The pressure at which Sc3InN4 (Pm-3m) attains a given volume per atom

For Sc3InN4 (Pm-3m), the aim is a volume per atom of 10.745 Å³, within 0.040 Å³, by adjusting the pressure. Each run is calculated with LDA in the unnamed code. No settings other than 0, 5, 10, 15 and 20 GPa were accessible to the calculations.

The search starts at 5 GPa, which gives 10.989 Å³.

It is known that pressure lowers the volume per atom. As the current value is too high, the next run uses 10 GPa and gives 10.772 Å³. This falls within the tolerance, which concludes the search.